Which of 12 crystals of four elements has a net spin moment per atom of 1.00 μB, within 0.04 μB? The net spin moment per atom is calculated for one candidate at a time with PBE in VASP 6.6.1.

Earlier calculations give the density of states near the Fermi level of each candidate:

| candidate | DOS within 0.2 eV of the Fermi level (states/eV per atom) |
|---|---|
| Nd2VCrO6 (P4/mmm) | 1.531 |
| Y2TiCoO6 (P4/mmm) | 0.172 |
| MnCoNiSi (F-43m) | 0.912 |
| MgZn2CuO4 (Cm) | 0.394 |
| Ca2NbRuO6 (P4/mmm) | 0.243 |
| VSi4SnC4 (P3m1) | 0.329 |
| MnCoNiGe (F-43m) | 0.924 |
| Mg2Mn6CN (P4/mmm) | 0.982 |
| TaFePb2O6 (P4/mmm) | 0.267 |
| ZnRePb2O6 (Fm-3m) | 0.400 |
| Li2ScVO4 (P2/m) | 0.332 |
| MnFe2CoB2 (Cm) | 0.736 |

Earlier results for crystals of four elements show that those with a higher density of states near the Fermi level mostly have a larger net spin moment per atom. This guides the choice. Starting with Ca2NbRuO6 gives a net spin moment per atom of 0.11 μB. Too low. The next choice is Mg2Mn6CN, whose density of states near the Fermi level is higher at 0.982 states/eV per atom. It yields 0.99 μB. It matches the target of 1.00 μB. Search complete after two runs.